**Tuning the band gap of SiO2 (I-4) by biaxial strain in the (110) plane**

This section asks which biaxial strain in the (110) plane gives SiO2 (I-4) a band gap of 5.61 eV, within 0.01 eV, and answers it with PBE+D3 calculations in GPAW 26.7.0. Before these calculations, the structures were relaxed with PBE. Calculations can be done at -1.5, -0.75, 0, +0.75 and +1.5 % and at no other setting.

The first value, obtained at 0 %, is 5.66 eV. The value is too high. Since a single run does not show the direction, a second one follows at +1.5 % and gives 5.56 eV. A straight line through the two latest results crosses the target near +0.75 %. The closest available setting is +0.75 %, and it yields 5.61 eV. The result lies close enough to 5.61 eV, so the search stops after three runs.

The runs discussed so far appear in the table below, in chronological order.

```
strain (%)  band gap (eV)
0                    5.66
1.5                  5.56
0.75                 5.61
```